# Locating a target band gap for MgSiP2 (I-42d) by varying the strain along [110] under uniaxial stress

We seek the strain along [110] under uniaxial stress at which MgSiP2 (I-42d) attains a band gap of 1.15 eV, within 0.01 eV, using PBEsol calculations in the unnamed code. Calculations are, however, available only at -2, -1, 0, +1 and +2 %, so the answer must be drawn from these settings alone.

The first run, at +2 %, gives 1.05 eV.

At the extreme setting tried first, the value came out too low. This leaves only the settings on one side of it, and of these +1 % is the next to be tried, yielding 1.10 eV.

Drawing a straight line through the two most recent results, one expects the target at roughly 0.0 %. At 0 %, the nearest available setting, the value is 1.15 eV.

This falls within the tolerance, and the search concludes after three runs.